### Adjusting biaxial strain in the (0001) plane to reach a set density for HfMoS4 (P-6m2)

Runs with PBE+D3(BJ) in GPAW 26.7.0 are used to locate the biaxial strain in the (0001) plane at which the density of HfMoS4 (P-6m2) equals 5.95 g/cm³, within 0.01 g/cm³. Settings that can be run are limited to -1.5, -1, -0.5 and 0 %.

The first calculation, at 0 %, yields 5.79 g/cm³. Current value: too low. Since stretching a crystal usually lowers its density, the next setting is -0.5 %. Result: 5.85 g/cm³. From a linear estimate through the last two points, the target lies at about -1.33 %. The nearest setting available is -1.5 %, which gives 5.95 g/cm³. The target was 5.95 g/cm³, and this result is within tolerance. Done.